**Search among crystals with the cubic perovskite structure by net spin moment per atom**

Sought is the one among 8 crystals with the cubic perovskite structure whose net spin moment per atom equals 0.57 μB within 0.04 μB. Each candidate is calculated in turn with WC using FLEUR. The crystal structures were relaxed with PBEsol before these calculations. From earlier calculations, the density of states near the Fermi level of every candidate is already known, as listed below.

```
candidate,DOS within 0.2 eV of the Fermi level (states/eV per atom)
NdMnO3,1.6
RuPbO3,0.6
KCoF3,0.9
KFeF3,0.8
SrVO3,0.3
LaMnO3,0.2
NdCrO3,1.5
NiHgF3,0.5
```

In earlier results for crystals with the cubic perovskite structure, those with a higher density of states near the Fermi level were mostly the ones with a larger net spin moment per atom. This is used to pick the next candidate.

The first candidate is SrVO3, with a net spin moment per atom of 0.00 μB. With the value below the target, KCoF3 is tried next for its higher density of states near the Fermi level of 0.9 states/eV per atom. The result is 0.60 μB. That is close enough to 0.57 μB, so the search stops after two runs.